### Finding a crystal with a specified band gap among crystals that contain oxygen

We screen 12 crystals that contain oxygen for a band gap of 2.354 eV, with a tolerance of 0.100 eV. Each calculation uses PBEsol in VASP and treats a single candidate.

The table gives the formation energy of the candidates, taken from earlier calculations.

| candidate | structure | formation energy (eV/atom) |
|---|---|---|
| BaMgWMoO8 | I-4 | -2.423 |
| TiCdH2O4 | Pm | -1.880 |
| MgZr2ZnO6 | Cm | -2.879 |
| SrO | P6_3/mmc | -2.757 |
| LiTa2AgO6 | R-3 | -2.400 |
| NbVMo2O8 | P2/m | -2.268 |
| Li4Mn3NiO8 | R-3m | -1.815 |
| AuPO2 | R-3m | -0.365 |
| Zn3Cd2O5 | I-4m2 | -1.278 |
| MgGe2O5 | P-1 | -2.054 |
| Na3InCo2O6 | C2/m | -1.440 |
| Cd2SeSO6 | Pm | -1.126 |

Earlier results for crystals that contain oxygen show that a higher formation energy mostly goes with a smaller band gap. This trend guides the choice of candidates. We compute Zn3Cd2O5 first and obtain 0.000 eV. This falls short of the target. The next candidate has a lower formation energy. We choose BaMgWMoO8, with -2.423 eV/atom, which yields 3.103 eV. The last two results define a straight line. It meets the target at a formation energy of roughly -2.147 eV/atom. We take MgGe2O5 (-2.054 eV/atom), the nearest candidate left, and obtain 2.626 eV. A straight line through the last two results puts the target at a formation energy of about -1.844 eV/atom. Among the remaining candidates, Li4Mn3NiO8 comes nearest, at -1.815 eV/atom. It gives 0.000 eV. A linear estimate from the last two results suggests a formation energy near -2.029 eV/atom. The closest remaining candidate is TiCdH2O4, with -1.880 eV/atom. Its result is 2.414 eV. This crystal is therefore the one sought, and the search ends.